Target: a mean nearest-neighbour distance of 2.7656 Å for InAu9Sn2 (P-6m2), within 0.0005 Å. The biaxial strain in the (0001) plane is varied, and each run is calculated with PBEsol in GPAW 26.7.0. The available settings are limited to -3, -1.5, 0, +1.5 and +3 %.

The first run, at 0 %, gives 2.7702 Å.

This lies above the target. To find the direction, a second run is made at −1.5 %, which gives 2.7790 Å.

The direction was wrong. A run on the other side, at +1.5 %, gives 2.7669 Å.

Continuing in the same direction, a run at +3 % gives 2.7656 Å.

This is within tolerance of the target, 2.7656 Å, and the search ends after four runs.